The question is which share of Rh replaced by Sb gives Rh3Se8 (R-3) a density of 5.93 g/cm³, to within 0.08 g/cm³. I answered it with PET-OMAD-S calculations in UPET 0.3.1. Runs are only available at 0, 33.3, 66.7 and 100 %.

First run at 0 %, result 7.47 g/cm³. The value from the first run, at the edge of the available settings, is too high. That leaves one direction only, and 66.7 % gives 6.39 g/cm³. The last two runs, joined by a straight line, put the target near 95 %. The closest available, 100 %, gives 5.95 g/cm³. That meets the target of 5.93 g/cm³ within the tolerance, so no further runs are needed.